Which of 13 films with (110) faces has a surface energy of 2.963 J/m², within 0.100 J/m²? The surface energy is calculated for one candidate at a time, with PBEsol in VASP.

Earlier calculations provide the mean nearest-neighbour distance. The table shows it for each candidate.

| candidate | crystal structure | film | mean nearest-neighbour distance (Å) |
|---|---|---|---|
| Ti2CuAu(110) | P4mm | 9.0 Å | 2.59 |
| MgHg2(110) | I4/mmm | 10.8 Å | 2.92 |
| ZnO(110) | rock salt | 15.1 Å | 2.08 |
| CuAu(110) | P4/mmm | 10.0 Å | 2.64 |
| NiPtSi(110) | half-Heusler | 7.7 Å | 2.34 |
| GeBiTe2(110) | P2/m | 9.2 Å | 2.89 |
| ScAuSn(110) | half-Heusler | 6.8 Å | 2.76 |
| ZrSi(110) | Cmcm | 10.5 Å | 2.56 |
| Fe4Co(110) | I4/m | 4.4 Å | 2.38 |
| WMoSi3Ge(110) | P4mm | 9.1 Å | 2.53 |
| Fe2NiRu(110) | P4/mmm | 6.3 Å | 2.43 |
| VCoSi(110) | half-Heusler | 9.5 Å | 2.26 |
| Fe2Ni3Ru(110) | P4/mmm | 5.3 Å | 2.44 |

Earlier results for films with (110) faces help here. In these, the surface energy is mostly lower when the mean nearest-neighbour distance is larger. The calculation for CuAu(110) comes first. It gives a surface energy of 1.456 J/m². Below the target. The next candidate, VCoSi(110), has a smaller mean nearest-neighbour distance of 2.26 Å. It gives 2.988 J/m². This crystal matches the target. The search ends.